The question here is which strain along [110] under uniaxial stress sets the band gap of MgSiP2 (I-42d) to 2.32 eV, within 0.01 eV, and we answer it with DD-r2SCANH calculations in the unnamed plane-wave code. The calculations start from crystal structures relaxed with r2SCAN. Only the settings -2, -1, 0, +1 and +2 % are open to calculation.

We start at 0 % and obtain 2.23 eV. This lies below the target, and a single run does not show which way to go, so we make a second run at +1 %, which gives 2.18 eV. A linear estimate from the last two runs places the target near −1.8 %. We run at −2 %, the closest setting available, and obtain 2.32 eV. This is close enough to the target of 2.32 eV, which ends the search after three runs.